Search over thickness of a film with (110) faces for a target band gap in GaSb (zinc blende)

The target is a band gap of 0.88 eV for GaSb (zinc blende), with a tolerance of 0.03 eV. We vary the thickness of a film with (110) faces and compute each setting with rev-vdW-DF2 in CP2K 2026.2. A relaxation with PBE precedes these calculations and fixes the structures. Runs are possible only at 4.4, 8.8, 13.2 and 17.6 Å, and the search therefore stays within this set.

Starting at 17.6 Å, we find 0.31 eV. The first run uses the outermost setting and returns a value that is too low, so every remaining candidate lies on one side of it. The next run uses 13.2 Å and gives 0.33 eV. The direction is right and the step too small. We run next at 8.8 Å, which yields 0.45 eV. The value moves toward the target but falls short, so we go further, to 4.4 Å, and obtain 0.87 eV. The result meets the target of 0.88 eV within the tolerance, so the search stops here.